Tuning the Drude plasma energy of IrSn (NiAs type) by biaxial strain in the (0001) plane

We searched for the biaxial strain in the (0001) plane that brought the Drude plasma energy of IrSn (NiAs type) to 6.254 eV, to within 0.020 eV, using PBEsol calculations in the unnamed code. Only a fixed set of settings was available for the simulations: -1.6, -0.8, 0, +0.8 and +1.6 %.

A first calculation at 0 % yielded 6.325 eV. The value was above the target, but one run gave no direction, so the next was made at +1.6 %, giving 6.162 eV. A linear estimate from the last two runs put the target near +0.70 %, so the run was made at +0.8 %, the closest setting available. It gave 6.267 eV. The value was within the tolerance of the target, which ended the search after three runs.